# Screening point defects in crystals that contain potassium by defect formation energy

Which of 10 point defects in crystals that contain potassium has a defect formation energy of 4.41 eV, within 0.20 eV? The defect formation energy is calculated for one candidate at a time with r2SCAN in the unnamed code.

The table lists the outward shift of the neighbours of each candidate, taken from earlier calculations.

```
candidate  crystal structure                                      defect  mean outward shift of neighbours (Å)
K2PdC2                 P-3m1                Pd vacancy, cell of 29 atoms                                  0.01
KBi2SbO6                  R3                 K vacancy, cell of 39 atoms                                 -0.03
KLaHf2O6               I-42m         La-on-Hf antisite, cell of 40 atoms                                  0.18
K3NbO8                 I-42m  K vacancy (12-fold site), cell of 23 atoms                                  0.05
K2NbSbO6                Pmm2                Sb vacancy, cell of 39 atoms                                  0.10
K2CO3                   C2/c   O vacancy (site 2 of 2), cell of 35 atoms                                 -0.31
K3Ta2NbO9             P4/mmm   O vacancy (site 1 of 4), cell of 29 atoms                                  0.07
KLi4NbO5                 P-1   O vacancy (site 4 of 5), cell of 43 atoms                                  0.01
KHg2                    Imma                Hg vacancy, cell of 23 atoms                                 -0.01
KCrO2                   C2/m                 K vacancy, cell of 31 atoms                                  0.04
```

Among point defects in crystals that contain potassium, a larger outward shift of the neighbours has mostly gone with a higher defect formation energy in earlier results, and the search uses this.

We begin with the K vacancy in KCrO2. Its defect formation energy comes out as 1.28 eV. This is too low, so the next candidate has a larger outward shift of the neighbours: the Sb vacancy in K2NbSbO6, at 0.10 Å. It gives 12.52 eV. By a linear estimate, the target corresponds to an outward shift of the neighbours of about 0.06 Å. The next candidate is the K vacancy in K3NbO8, nearest at 0.05 Å, which gives 4.53 eV. With this result, the crystal fits the target of 4.41 eV, and no further candidates are needed. The search took three runs.